Goal: among 9 crystals that contain aluminium, find one with a band gap of 4.5 eV within 0.1 eV. The band gap is computed with PBEsol in GPAW 26.7.0 for one candidate after another. Before these calculations, all structures had been relaxed with r2SCAN.

For each candidate I already have the mean atomic mass:

| candidate | structure | mean atomic mass (u) |
|---|---|---|
| Ta2Al3C4 | P6_3/mmc | 54.5 |
| SrAlSi | P-6m2 | 47.6 |
| AlN | rock salt | 20.5 |
| AlGa2As2P | P3m1 | 57.9 |
| Al2RhRu | P2/m | 64.5 |
| KAlMo2O8 | P-3m1 | 32.2 |
| LaTiAlPbO6 | F-43m | 51.7 |
| Al2Ga2SbAs2P | Aem2 | 62.0 |
| Sc3Al3Ga2N8 | Cmm2 | 29.2 |

Earlier results for crystals that contain aluminium show that those with a higher mean atomic mass mostly have a smaller band gap. This relation guides the choice among the candidates.

1. For Sc3Al3Ga2N8, the first candidate, I get 2.5 eV.
2. That is too low, so the next candidate should have a lower mean atomic mass. I chose AlN, whose mean atomic mass is 20.5 u. It gives 4.5 eV.

That is within tolerance of the target, so this is the crystal the search was for.